The question addressed is at which biaxial strain in its plane the minimum direct gap of WAsBr (single layer) comes to 0.957 eV, within 0.004 eV. It is answered with r2SCAN calculations in VASP 6.6.1. Runs are restricted to 0, +0.5, +1 and +2 %.

The initial calculation is performed at 0 % and yields 0.998 eV.

The first run was made at one end of the available settings, and its value was too high. Only settings on one side remain, so +1 % was run next. It gave 0.958 eV.

This is within the tolerance, and the search ends after two runs.